**Screening of crystals of space group P3m1 for a specified isotopically pure lattice thermal conductivity at 300 K**

Among 11 crystals of space group P3m1, a crystal with an isotopically pure lattice thermal conductivity at 300 K of 50.3 W/(m K), within 2.0 W/(m K), was sought by calculating the isotopically pure lattice thermal conductivity at 300 K of one candidate after another with PBEsol in the unnamed code. For each candidate, the transverse speed of sound had already been calculated. These values are as follows.

| candidate | transverse speed of sound (km/s) |
|---|---|
| Al3SbAsP | 3.20 |
| Al2GaSbAs2 | 2.81 |
| InCuSe2 | 1.79 |
| ZnCdSe2 | 1.89 |
| GaB2SbAs2 | 3.52 |
| AlGaIn4As6 | 2.34 |
| Al2Ga4Sb3As3 | 2.61 |
| AlGaSbP | 2.93 |
| Al2In4As5P | 2.48 |
| In2SbAs | 1.97 |
| Si7Ge5 | 3.97 |

Earlier results for crystals of space group P3m1 show that those with a higher transverse speed of sound mostly have a higher isotopically pure lattice thermal conductivity at 300 K, and this trend guided the choice.

A calculation for Al3SbAsP, the first candidate, yields 26.8 W/(m K). As the value is below the target, Si7Ge5 is chosen next for its higher transverse speed of sound of 3.97 km/s, and it gives 51.6 W/(m K). This crystal is therefore the one that was sought, and the search ended there.